At which pressure does Ba2LaRuO6 (P-1) attain a lattice parameter a of 5.8886 Å, to within 0.0100 Å? This was determined from HSE06 calculations performed with VASP. Calculations are available only at the following settings: 0, 4, 8 and 16 GPa.

The first setting, 0 GPa, gives a value of 6.0078 Å. It is known that pressure usually shortens the lattice parameters. As the value so far was too high, the search moved to 4 GPa, where the result was 5.9452 Å. From a linear estimate based on the last two runs, the target should be reached near 7.6 GPa. The run at 8 GPa, the nearest available setting, gives 5.8879 Å. This lies within the tolerance of the target value, and the search therefore stops here.